The question for Al3GaAs2P2 (Pm) is at which strain along [010] under uniaxial stress its mean nearest-neighbour distance reaches 2.378 Å, within 0.001 Å. I am answering it with r2SCAN calculations in VASP. I have set up calculations at -4.5, -3, -1.5 and 0 % only. Settings between these values are not possible.

I started at -1.5 %, which gives 2.384 Å.

The value so far was too high. Since stretching a crystal usually moves its atoms apart, I moved to -3 %, on the side this points to, and obtained 2.377 Å. This is within the tolerance, so I stopped the search after two runs.